We look for a band gap of 0.5 eV, within 0.1 eV, among 11 crystals of space group Cm. The candidates are calculated one after the other with GLLB-SC, run in GPAW. The atomic positions and cell shapes had already been relaxed with PBEsol. The present calculations start from those structures. The mean atomic mass is already known for every candidate. It is listed below.

<table>
<tr><th>candidate</th><th>mean atomic mass (u)</th></tr>
<tr><td>Mg5HgTe5S</td><td>82.7</td></tr>
<tr><td>HfSi2GePb2N8</td><td>59.6</td></tr>
<tr><td>Al3In5AsP7</td><td>59.2</td></tr>
<tr><td>HfSiC2</td><td>57.6</td></tr>
<tr><td>AlB3N4</td><td>14.4</td></tr>
<tr><td>AlGa2InS6</td><td>47.4</td></tr>
<tr><td>Zn3CdHgTe5</td><td>114.7</td></tr>
<tr><td>Ga3InO6</td><td>42.0</td></tr>
<tr><td>Si4Ge5Sn</td><td>59.4</td></tr>
<tr><td>CsRb3Se6</td><td>86.3</td></tr>
<tr><td>Zn2CdO3</td><td>48.5</td></tr>
</table>

For crystals of space group Cm, earlier results suggest a pattern. Where the mean atomic mass is higher, the band gap is mostly smaller. We let this guide the search.

The search opens with Zn2CdO3, whose band gap turns out to be 1.5 eV.

Too high. To bring the value down, we move to a higher mean atomic mass. The next candidate is HfSi2GePb2N8 with 59.6 u, and it gives 0.5 eV.

We are now within the tolerance, so this is the crystal the search was meant to find.